# A wanted elastic constant C44 among crystals that contain magnesium

The search covers 12 crystals that contain magnesium. Goal: an elastic constant C44 of 99.1 GPa, within 3.0 GPa. Each candidate is run separately with SevenNet-l3i5 in SevenNet 0.13.0.

Candidates and their formation energy, from earlier calculations:

```
candidate	formation energy (eV/atom)
Mg2ZnCdO4 (P4mm)	-1.86
MgCd2Hg3S6 (P3m1)	-0.51
Mg4AsI5 (P-62m)	-0.92
Ca3MgO (Pm-3m)	-1.16
CaMg2Bi2 (P-3m1)	-0.52
MgZnSe2 (P6_3mc)	-0.97
LiMg (CsCl type)	-0.06
MgZnGa4O8 (F-43m)	-1.95
Mg5Zn2O7 (I4/mmm)	-2.30
MgGeN2 (P3m1)	-0.41
Mg3AlInO6 (R3m)	-2.50
SrMg4Ti (P-6m2)	0.15
```

Earlier results for crystals that contain magnesium show that a higher formation energy mostly goes with a lower elastic constant C44. This guides the choice.

A first run on SrMg4Ti returns an elastic constant C44 of 8.0 GPa.

Too low. A crystal with a lower formation energy comes next: Mg5Zn2O7, at −2.30 eV/atom. It gives 101.3 GPa.

This is the crystal that was looked for.